## Tuning the volume per atom of Li2MnCl4 (I4/mmm) by biaxial strain in the (001) plane

At which biaxial strain in the (001) plane does the volume per atom of Li2MnCl4 (I4/mmm) reach 20.5 Å³, within 0.1 Å³? I answer this question with calculations using MACE-MPA-0 in MACE 0.3.16. Calculations are available only at the following settings: -1.5, 0, +1.5 and +3 %.

At 0 %, the starting point, the result is 20.1 Å³.
The value so far is too low. Since stretching a crystal usually gives it more volume, I move to +3 %, which gives 20.9 Å³.
From the last two runs, a linear estimate puts the target at roughly +1.5 %. At +1.5 %, the nearest available setting, the result is 20.5 Å³.
This lies within the tolerance of the target, so I end the search here, after three runs.